We look for a crystal with a Young's modulus of 78.95 GPa, give or take 1.00 GPa, among 10 crystals of space group Cm. Each candidate is calculated in turn with Stillinger-Weber in LAMMPS.

The candidates and their mean nearest-neighbour distance, as known from earlier calculations, are these:

```json
[
  {"candidate": "Zn3HgTe4", "mean nearest-neighbour distance (Å)": 2.657},
  {"candidate": "ZnCd4Se3S2", "mean nearest-neighbour distance (Å)": 2.501},
  {"candidate": "Cd3Hg3Te3Se2S", "mean nearest-neighbour distance (Å)": 2.631},
  {"candidate": "Zn3TeSeS", "mean nearest-neighbour distance (Å)": 2.434},
  {"candidate": "Zn3HgTeS3", "mean nearest-neighbour distance (Å)": 2.432},
  {"candidate": "Zn3CdTeSe2S", "mean nearest-neighbour distance (Å)": 2.464},
  {"candidate": "Zn5Te4Se", "mean nearest-neighbour distance (Å)": 2.570},
  {"candidate": "Cd6TeSe5", "mean nearest-neighbour distance (Å)": 2.629},
  {"candidate": "Cd4HgTe2Se3", "mean nearest-neighbour distance (Å)": 2.663},
  {"candidate": "ZnCd4Se5", "mean nearest-neighbour distance (Å)": 2.555}
]
```

In crystals of space group Cm, as earlier results show, the Young's modulus mostly decreases as the mean nearest-neighbour distance becomes larger. This served as our guide in the search. For Zn3TeSeS, the first candidate, the calculated Young's modulus is 90.49 GPa. To bring the value down, we take ZnCd4Se3S2, which has a larger mean nearest-neighbour distance (2.501 Å). This gives 87.96 GPa. The result is above the target. We therefore pick ZnCd4Se5, whose mean nearest-neighbour distance is larger at 2.555 Å, and obtain 78.46 GPa. This is within the tolerance of the target value, so this crystal is the one we wanted and no further candidates need to be checked.